At which biaxial strain in the (0001) plane does the density of MgZn3O4 (P3m1) come to 5.073 g/cm³, within 0.006 g/cm³? I tried to answer this with rigid-ion Morse calculations in LAMMPS. Only the following settings could be computed: -2.4, -1.2, 0 and +1.2 %.

I started at 0 % and got 5.031 g/cm³. So far the value was too low. It is well established that stretching a crystal usually lowers its density, so the next setting to try was -2.4 %, and it gave 5.126 g/cm³. Fitting a straight line to the last two runs points to about -1.1 %. The nearest setting, -1.2 %, gives 5.073 g/cm³. Since this is within the tolerance, there was no need for another run.